# Finding a crystal among sheets that contain iodine that has the wanted minimum direct gap

Question: which of 12 sheets that contain iodine reaches a minimum direct gap of 2.2 eV, to within 0.1 eV? Candidates are run one after another with PBE+D3(BJ) in GPAW.

Here is the mean nearest-neighbour distance for each candidate, taken from earlier calculations.

```
candidate                         form  mean nearest-neighbour distance (Å)
YSbI6                     single layer                               3.0236
BiSbI6                        3 layers                               3.0429
Cd2I3Cl                   single layer                               2.8762
TiPbI3Cl3                 single layer                               2.5988
Zn2PI                         3 layers                               2.4050
CdPbI4                        2 layers                               3.0599
Sb2IBrO2                  single layer                               2.5842
BiIO                      single layer                               2.6927
CdGeI4                        2 layers                               3.0009
CdGeI6                    single layer                               2.8066
CdI2       parallel, I over a deeper I                               2.9993
Ga2Te2ICl                 single layer                               2.4770
```

The choice is guided by earlier results for sheets that contain iodine, where the minimum direct gap is mostly larger when the mean nearest-neighbour distance is larger. The search begins with CdGeI4, at 2.4 eV. Since that is too high, we pick Cd2I3Cl, whose mean nearest-neighbour distance is smaller at 2.8762 Å. Its result is 2.3 eV. So this is the crystal we were looking for.